## Locating the strain along [001] under uniaxial stress that gives ZrTi3O8 (C222) a chosen minimum direct gap

For ZrTi3O8 (C222), the question is which strain along [001] under uniaxial stress gives a minimum direct gap of 2.323 eV, to within 0.009 eV. It is answered with revPBE calculations in Quantum ESPRESSO. Before the calculations, the structures were relaxed using PBEsol. The available settings are limited to -3, -1.5, 0, +1.5 and +3 %.

At +1.5 %, the first result is 2.280 eV. This lies below the target, and one point gives no direction. A second run at +3 % returns 2.230 eV. A linear estimate from the last two runs puts the target near +0.2 %. The closest setting available, 0 %, gives 2.327 eV. With 2.327 eV at 0 %, the target of 2.323 eV is reached after three runs.